The task is to find the biaxial strain in the (0001) plane at which the Fermi velocity of FeNiPt (P3m1) reaches 4.28 ×10⁵ m/s, within 0.03 ×10⁵ m/s. This is answered by calculations with r2SCAN in VASP. Prior to the calculations, each crystal structure had been relaxed with PBEsol. Only the settings -2, -1, 0, +1 and +2 % are available for the runs.

The first run, at 0 %, gives 4.49 ×10⁵ m/s. The value is too high, and with only one run the direction is undetermined. The second run, at -2 %, gives 4.64 ×10⁵ m/s. The straight line through the two most recent results meets the target at roughly +2.8 %. At +2 %, the nearest setting available, the result is 4.08 ×10⁵ m/s. Taking the last two runs and assuming a straight line, the target is expected near +0.6 %. The nearest possible setting is +1 %, and it gives 4.30 ×10⁵ m/s. This result is acceptable within the tolerance, which ends the search.